Target minimum direct gap: a search among crystals that contain tin

We are looking among 10 crystals that contain tin for one with a minimum direct gap of 4.39 eV, give or take 0.20 eV. Candidates are calculated one by one with HSEsol in VASP. The crystal structures had been relaxed beforehand with PBEsol.

The mean atomic mass of each candidate is already known and is listed below.

```
candidate  structure  mean atomic mass (u)
Ge2SnSe3          Cm                  83.5
Sr2ZrSnO6       Amm2                  48.1
Ca3SnO         Pm-3m                  51.0
WSnO5         Pmc2_1                  54.6
Ti2CdSnO6         R3                  42.3
Sc2Sn2O7       Fd-3m                  39.9
Cu2ZnSnS4     Pmn2_1                  54.9
ZrHfSn2O8         Pm                  52.9
SiSn            Imm2                  73.4
Cs2SnI6        Fm-3m                 127.3
```

The choice is guided by earlier results for crystals that contain tin, where a higher mean atomic mass usually came with a smaller minimum direct gap.

1. The first candidate is SiSn, and its minimum direct gap comes out at 0.26 eV.
2. That is too low, so we move to a crystal with a lower mean atomic mass: Sc2Sn2O7, at 39.9 u. It gives 4.43 eV.

The search is done, since this crystal is the match. Total: two runs.